Magnesium-doped crystals that contain indium screened by change in volume per atom

The aim was to find which of 9 magnesium-doped crystals that contain indium had a change in volume per atom of −1.235 %, within 0.080 %. The change in volume per atom was calculated with PBE in GPAW 26.7.0, one candidate at a time.

The distance to the site's neighbours of each candidate was known from earlier calculations and is listed in the table below.

| candidate | crystal structure | defect | mean distance to neighbours (Å) |
|---|---|---|---|
| Ga2In3 | I4/mmm | Mg-doped, cell of 25 atoms | 3.31 |
| AlIn2AsP2 | P3m1 | Mg-doped, cell of 24 atoms | 2.56 |
| AlInSbAs | R3m | Mg-doped, cell of 28 atoms | 2.68 |
| Al2InAs3 | P3m1 | Mg-doped, −1% biaxial strain in the (0001) plane, cell of 24 atoms | 2.56 |
| In2S3 | R-3c | Mg-doped, cell of 30 atoms | 2.61 |
| LuInAu2 | Heusler | Mg-doped, cell of 32 atoms | 2.89 |
| AlInP2 | R3m | Mg-doped, cell of 28 atoms | 2.50 |
| In2Ge2O7 | Fd-3m | Mg-doped, cell of 44 atoms | 2.08 |
| K2NaInP2 | C2/c | Mg-doped, cell of 24 atoms | 2.66 |

For magnesium-doped crystals that contain indium, earlier results showed that the change in volume per atom was mostly smaller where the distance to the site's neighbours was larger. The search made use of this. Calculation began with Mg-doped Al2InAs3, whose change in volume per atom came out at 1.151 %. This was too high, so a crystal with a larger distance to the site's neighbours came next: Mg-doped Ga2In3, with 3.31 Å. It gave −1.199 %. This crystal met the tolerance, and the search stopped after two runs.